# A target density of states near the Fermi level among crystals of space group C2/m that contain nitrogen

Among 10 crystals of space group C2/m that contain nitrogen, which one has a density of states near the Fermi level of 0.470 states/eV per atom, within 0.007 states/eV per atom? We calculate the density of states near the Fermi level one candidate at a time with PBE in CP2K 2026.2. The crystal structures were relaxed beforehand with PBEsol, and these calculations start from those structures. The table below gives the mean atomic mass, which we already have for each candidate.

| candidate | mean atomic mass (u) |
|---|---|
| HfTi3N4 | 47 |
| Zr4CN3 | 52 |
| HfMo4N5 | 63 |
| Zr4HfN5 | 61 |
| Hf2Nb3C2N3 | 70 |
| Ti2NbVN4 | 37 |
| TiTa2Nb2N5 | 67 |
| Zr2Ti3N5 | 40 |
| NbMo3N4 | 55 |
| Ta2Nb2CN3 | 75 |

Among earlier results for crystals of space group C2/m that contain nitrogen, those with a higher mean atomic mass mostly have a lower density of states near the Fermi level, so that is what guides the choice here.

First up is Zr4CN3, which gives 0.277 states/eV per atom. We're below the target, so we pick Zr2Ti3N5, whose mean atomic mass of 40 u is lower. That gives 0.407 states/eV per atom. The value is too low. The next choice is therefore Ti2NbVN4, which has a lower mean atomic mass of 37 u, and its result is 0.473 states/eV per atom. The result for Ti2NbVN4 is 0.473 states/eV per atom, close enough to 0.470 states/eV per atom, and that took three runs in total.